So for LiInTe2 (P3m1), we're looking for the thickness of a film with (11-20) faces where the band gap comes out at 1.22 eV, within 0.06 eV. The runs are PBEsol, done in SIESTA. The choices are 4.5, 6.8, 9 and 11.3 Å. Those are the only settings we can run.

Start with 4.5 Å. It comes out at 2.20 eV. Too high at the extreme setting. So we can drop that end and look only the other way. 6.8 Å is next. The result is 1.26 eV. Close enough to 1.22 eV. We can stop.